Which of 14 films with (100) faces that contain oxygen has a work function of 3.54 eV, within 0.10 eV? The work function is calculated for one candidate at a time, with PBEsol in Quantum ESPRESSO. For each candidate, the mean nearest-neighbour distance has already been calculated. These values are collected in the following table.

| candidate | crystal structure | film | mean nearest-neighbour distance (Å) |
|---|---|---|---|
| TiNbO4(100) | Imm2 | 3.9 Å | 1.85 |
| BaSrRuO4(100) | I4mm | 9.7 Å | 2.15 |
| Ge5Se2O8(100) | – | 11 Å, Se at the surface | 1.97 |
| HfVO4(100) | P-42_1m | 9.3 Å | 1.88 |
| TiRuO4(100) | P-42_1m | 4.6 Å | 1.83 |
| NbRuO4(100) | Cmmm | 6.5 Å | 1.91 |
| BaFe2S2O(100) | Pmmn | 7.7 Å | 2.07 |
| TiCrO4(100) | Cmmm | 9.6 Å | 1.85 |
| TaWO4(100) | Cmmm | 3.5 Å | 1.95 |
| HfSO(100) | – | 7 Å, S at the surface | 2.17 |
| VO2(100) | – | 11 Å, O at the surface | 1.84 |
| IrO2(100) | rutile | 13.5 Å | 1.95 |
| TiIrO4(100) | Cmmm | 6.4 Å | 1.89 |
| NbCrO4(100) | I-4m2 | 5.8 Å | 1.89 |

Among films with (100) faces that contain oxygen, a larger mean nearest-neighbour distance has mostly been found together with a smaller work function in earlier results. The search makes use of this.

The calculation for Ge5Se2O8(100), the first candidate, yields 4.67 eV.

This is too high, so a crystal with a larger mean nearest-neighbour distance is chosen next: BaFe2S2O(100), with a mean nearest-neighbour distance of 2.07 Å. It gives 3.60 eV.

This crystal is therefore the one that was sought, and the search ends here.